The question here is which biaxial strain in the (0001) plane brings the in-plane stress of Nb3CoS6 (P6_322) to 2.6 GPa, with a tolerance of 0.3 GPa. The runs were done with GFN1-xTB in tblite. Only the settings -3, -1.5, +1.5 and +3 % are available for runs.

At −1.5 %, the first result is −2.1 GPa. So far the result is too low, and more stretching needs more tensile stress. That points to +3 % as the next setting. It gives 3.6 GPa. With the target between the results at −1.5 % and +3 %, we choose +1.5 % next and obtain 1.9 GPa. The search stops without a setting that hits 2.6 GPa within the tolerance. The results for the neighbouring settings +1.5 % and +3 % bracket the target, and +1.5 % is the closer of the two, at 1.9 GPa. A linear estimate places the target at roughly +2.1 %.